**Locating a crystal with a specified transverse speed of sound among crystals of space group P4/mmm that contain molybdenum**

This search aimed to find, among 10 crystals of space group P4/mmm that contain molybdenum, one whose transverse speed of sound came within 0.1 km/s of 2.8 km/s. Each candidate was calculated in turn with PBEsol using VASP 6.6.1. The mean atomic mass of each candidate was already known and is listed in the following table.

```
candidate  mean atomic mass (u)
Al2RhMo                    63.2
Co2AgMo                    80.4
FePt2Mo                   135.5
Ta3Mo                     159.7
Al5RhMo2                   53.7
Ti3Rh2Mo                   74.2
HfMoC2                     74.6
NbMoSi4                    50.2
TaW2Mo                    161.1
NbWMo2                    117.2
```

For crystals of space group P4/mmm that contain molybdenum, a higher mean atomic mass had mostly coincided with a lower transverse speed of sound in earlier results, so candidates were selected with this in mind. First, Al5RhMo2 was calculated, with a result of 3.3 km/s. Since the result was too high, the next candidate was chosen with a higher mean atomic mass. This was Co2AgMo (80.4 u), which gave 2.8 km/s. This was the crystal that had been sought, and the search ended there.